# Search among crystals of four elements by longitudinal speed of sound

Calculations with MACE-MPA-0 in MACE, done for one candidate at a time, are used to find which of 12 crystals of four elements has a longitudinal speed of sound of 6.558 km/s, within 0.200 km/s. For each candidate, earlier calculations provide the mean nearest-neighbour distance:

```
candidate            mean nearest-neighbour distance (Å)
Nb4MoCN4 (P3m1)                                   2.2132
Hf2Ti2NbN5 (Cm)                                   2.1618
SrZnAl2As (P3m1)                                  2.6519
In3Ag2Au3Pd4 (Imm2)                               2.8641
AlNiWMo (F-43m)                                   2.6340
Mn4AlGaC2 (P-6m2)                                 2.1205
Ti2Nb2C3N (I4/mmm)                                2.1808
AlFe6SnC2 (Fm-3m)                                 2.0652
BaSrCuO3 (C2/m)                                   2.1980
CrW2As2C (Amm2)                                   2.3422
Ba2NbFeO6 (P4/mmm)                                2.1808
Al4CoNi3Si4 (Cm)                                  2.3405
```

For crystals of four elements, earlier results point to a trend: a larger mean nearest-neighbour distance mostly comes with a lower longitudinal speed of sound. The choice of candidates follows it.

1. For SrZnAl2As, the first candidate, the result is 3.609 km/s.
2. Since the result is too low, the next candidate has a smaller mean nearest-neighbour distance. Nb4MoCN4, with 2.2132 Å, gives 8.166 km/s.
3. From a linear estimate through the last two results, the target lies near a mean nearest-neighbour distance of 2.3680 Å. The closest remaining candidate is CrW2As2C, at 2.3422 Å, which gives 4.121 km/s.
4. This is too low, so a crystal with a smaller mean nearest-neighbour distance comes next: Al4CoNi3Si4, whose mean nearest-neighbour distance is 2.3405 Å. It gives 6.512 km/s.

Since the result falls within the tolerance of the target, this crystal is the answer and the search ends.